### Finding a crystal with a set band gap among crystals that contain potassium

Which of 10 crystals that contain potassium had a band gap of 5.8 eV, within 0.2 eV? We calculated one candidate after another with r2SCAN in VASP. The volume per atom of each candidate was known from earlier calculations:

```
candidate	structure	volume per atom (Å³)
K2IBr	R-3m	40.11
KBr3	Cu3Au type	29.71
K2ICl	R-3m	37.37
KF	zinc blende	25.29
K2Br	antifluorite	45.04
KB3H8	Cmcm	9.69
KZnI3	cubic perovskite	37.02
K2Se	antifluorite	37.69
KCl	NiAs type	31.14
KY3F10	Fm-3m	13.69
```

Among crystals that contain potassium, earlier results had shown that the band gap was mostly smaller where the volume per atom was larger. We used this to pick candidates.

We started with KBr3, which gave 0.0 eV.

Since the result was too low, we chose KY3F10, with a smaller volume per atom of 13.69 Å³. It gave 7.6 eV.

The result was above the target, so KF came next, at a larger volume per atom of 25.29 Å³. It gave 5.7 eV.

This was the crystal the search had been looking for, found after three runs.